Finding a target minimum direct gap among crystals of three elements

The goal here is to find, among 12 crystals of three elements, one with a minimum direct gap of 1.25 eV, within 0.07 eV. Candidates were calculated one after another with vdW-DF-C09 in SIESTA 5.4.2.

For each candidate the mean atomic mass is already known. It is listed here.

| candidate | structure | mean atomic mass (u) |
|---|---|---|
| Al4Se3S | P3m1 | 47.1 |
| Sr2SO | P4/mmm | 55.8 |
| SnPbO2 | Cmc2_1 | 89.5 |
| AlCuTe2 | I-42d | 86.4 |
| Zn2SeS | P-4m2 | 60.4 |
| Ge5SnN8 | Pm | 42.4 |
| SrSnO3 | cubic perovskite | 50.9 |
| SiGe5N8 | Pm | 35.9 |
| ZrHfSe4 | P-4m2 | 97.6 |
| CsPbCl3 | cubic perovskite | 89.3 |
| MgHgSe2 | R3m | 95.7 |
| InSb3Se6 | R3m | 95.4 |

Earlier data on crystals of three elements point the way here. Those with a higher mean atomic mass mostly show a smaller minimum direct gap. The first candidate is SiGe5N8, whose minimum direct gap comes out at 2.25 eV. Since the value is too high, the next candidate should have a higher mean atomic mass. That is Sr2SO, at 55.8 u, and it yields 2.09 eV. The result lies above the target. We therefore moved to a higher mean atomic mass and tried AlCuTe2 (86.4 u), which gives 1.21 eV. That settles it. This crystal is the one looked for, after three runs in total.